Finding the share of In replaced by Ga at which In2AsP (Pmn2_1) reaches a target transverse speed of sound

We sought the share of In replaced by Ga at which the transverse speed of sound of In2AsP (Pmn2_1) reaches 2.265 km/s, within 0.030 km/s, using PET-OMAD-S calculations in UPET. Within this study, runs can be made at 0, 25, 50, 75 and 100 % and at no other setting.

Our initial setting of 75 % gives 2.716 km/s. To establish a direction after this too-high value, we calculated at 50 %, obtaining 2.546 km/s.

At 0 %, the setting closest to the linear estimate of 9 %, the result is 2.283 km/s. This lies within the tolerance, and the search for 2.265 km/s ended after three runs.